Using PET-MAD-S 1.6 in UPET, we search for the share of Al replaced by B that brings the maximum zone-centre vibration frequency of Al6P5N (P31m) to 854.17 cm⁻¹, accepting any result within 7.00 cm⁻¹. We can run the calculation at 0, 33.3, 66.7, 83.3 and 100 %, but not at settings between these values.

The search begins at 0 %, with a result of 579.29 cm⁻¹. The first run already used the setting at the end of the range, and its value came out too low. Only settings on one side remain, so the next run used 66.7 %, which gave 804.83 cm⁻¹. From a linear estimate through the last two points, the target lies near 81 %. We ran the closest available setting, 83.3 %, and obtained 849.57 cm⁻¹. This lies close enough to the target value of 854.17 cm⁻¹, so no further runs are needed.